**The isotropic strain required for a target band gap of CaO (zinc blende)**

Which isotropic strain gives CaO (zinc blende) a band gap of 2.73 eV, within 0.04 eV? Runs with PBE in the unnamed plane-wave code settle the question. Calculations are available only at the following settings: -1.71, -0.4, 0, +3.51 and +5.72 %.

A first run is made at −1.71 %. It gives 3.45 eV.

A value that is too high at an extreme setting leaves one direction open. The search moves to 0 %, which gives 3.27 eV.

A straight line through the two latest runs gives about +5.13 %. Rounded to the nearest setting, +5.72 %, the run yields 2.71 eV.

With this value inside the tolerance, the search is complete after three runs.

The following table gives every run in order of execution.

```
strain (%)  band gap (eV)
−1.71                3.45
0                    3.27
5.72                 2.71
```